Which pressure gives TiS2 (rutile) the wanted volume per atom

We search for the pressure that brings the volume per atom of TiS2 (rutile) to 19.22 Å³, allowing 0.06 Å³, using r2SCAN in VASP. The available runs cover 0, 2, 4 and 6 GPa and no other settings.

The search begins at 4 GPa, which gives 18.85 Å³.

So far the result is too low. It is known that pressure lowers the volume per atom. This points to 2 GPa as the next setting, which yields 19.21 Å³. That meets the target of 19.22 Å³ within the tolerance. The search ends after two runs.